Our goal was a mean nearest-neighbour distance of 2.4060 Å, within 0.0005 Å, for NiPt3Si2Ge2 (Pm). The question was which strain along [001] under uniaxial stress gave this, and we found out by calculation with PBEsol in GPAW. We restricted ourselves to -2.4, -1.2, 0, +1.2 and +2.4 %, because no calculations could be carried out at any other setting.

We began with a run at 0 %, which gave 2.4012 Å. At this point the value was too low. We knew that stretching a crystal usually moves its atoms apart, so we chose +1.2 % as the next setting, on the side that this pointed to. It gave 2.4039 Å. From the last two points, a straight line gave about +2.1 % for the target. The nearest available setting was +2.4 %. It gave 2.4060 Å. Since this was close enough to the target of 2.4060 Å, no further runs were needed.